## Finding the strain along [11-20] under uniaxial stress that gives AlGa2N3 (P3m1) a chosen minimum direct gap

The strain along [11-20] under uniaxial stress is varied for AlGa2N3 (P3m1). The aim is a minimum direct gap of 3.674 eV, with a tolerance of 0.004 eV. GPAW computes each run with HSE06@PBE. The crystal structures were relaxed beforehand with PBEsol. We can run the calculation at -3, -2, -1 and 0 %, and at no other setting.

We start at 0 %. The result is 3.688 eV. An extreme setting was tried first. The value there is too high. Only one direction is left open. Setting −1 % is run next. It yields 3.666 eV. The target 3.674 eV lies between the results for −1 % and 0 %. No setting exists between these two. Neither result is within the tolerance. The best available is −1 %, giving 3.666 eV. A line through both results meets the target at roughly −0.6 %.